Target for this search: a minimum direct gap of 0.95 eV, within 0.10 eV, among 16 crystals that contain aluminium. Candidates are calculated in turn with PBE+D3(BJ) in SIESTA 5.4.2. These results rest on structures relaxed earlier with PBEsol.

For all candidates the mean atomic mass is known in advance, as the table shows.

| candidate | structure | mean atomic mass (u) |
|---|---|---|
| AlIn2Sb3 | I-4m2 | 103.65 |
| AlInCu2O4 | P-3m1 | 41.61 |
| AlGaInB5N8 | Pm | 23.60 |
| Al3GaO6 | R-3 | 24.67 |
| Al2GaInSe6 | Pm | 71.23 |
| GaAl3N4 | P3m1 | 25.84 |
| Al2GaInO6 | Pm | 33.45 |
| Al4Sb2AsP | R3m | 57.17 |
| AlBP2 | R3m | 24.93 |
| Al2GaIn2N5 | R3m | 42.34 |
| Al4SnO8 | C2/m | 27.28 |
| Ga3AlN4 | Pm | 36.52 |
| Al2GaAs3 | I-4m2 | 58.08 |
| AlIn2P3 | Imm2 | 58.26 |
| Al4AsP3 | Cm | 34.47 |
| Al4O5 | Cmcm | 20.88 |

Guiding the choice is a rule from earlier results for crystals that contain aluminium: as mean atomic mass rises, minimum direct gap mostly falls. Starting with AlInCu2O4, the calculation gives 1.37 eV. Too high. Next is Al2GaIn2N5, whose mean atomic mass of 42.34 u is higher, with a result of 0.88 eV. This crystal is the one that was looked for, and the search ends here.